A target effective electron mass: choosing among crystals of four elements

We look for an effective electron mass of 0.52 mₑ, within 0.02 mₑ, among 11 crystals of four elements, calculating one candidate at a time with PBEsol in Quantum ESPRESSO.

Here is the minimum direct gap of each candidate, as found in earlier calculations.

\begin{tabular}{lr}
\hline
candidate & minimum direct gap (eV) \\
\hline
ScAl2InN4 (Cm) & 2.39 \\
Cd5Te2Se2S (Imm2) & 0.40 \\
GePbTeSe (R3m) & 0.38 \\
Mg6TeSe3S2 (C2) & 2.31 \\
Al5Ga5C6N2 (P3m1) & 1.01 \\
YScIn2N4 (P4mm) & 0.57 \\
Y6ScInN8 (P2/m) & 0.41 \\
YAl2InN4 (I-4) & 2.17 \\
Li5AgSO2 (P4/mmm) & 2.56 \\
LiZnInS2 (I-4m2) & 1.36 \\
ZrSi2GeO8 (Imm2) & 2.69 \\
\hline
\end{tabular}

We can use a trend from earlier results: in crystals of four elements, a larger minimum direct gap usually comes with a larger effective electron mass.

The calculation for Mg6TeSe3S2, the first candidate, gives 0.20 mₑ. This lies below the target. A crystal with a larger minimum direct gap comes next, namely Li5AgSO2 (2.56 eV), and the result is 0.75 mₑ. A linear estimate from the last two results points to a minimum direct gap near 2.46 eV. The closest remaining candidate is ScAl2InN4, at 2.39 eV, which gives 0.26 mₑ. After three runs, we stop. The results and the search rule point to a minimum direct gap between 2.39 eV and 2.56 eV for the wanted crystal. No candidate left untried has a value there. The nearest we found was 0.75 mₑ, for Li5AgSO2.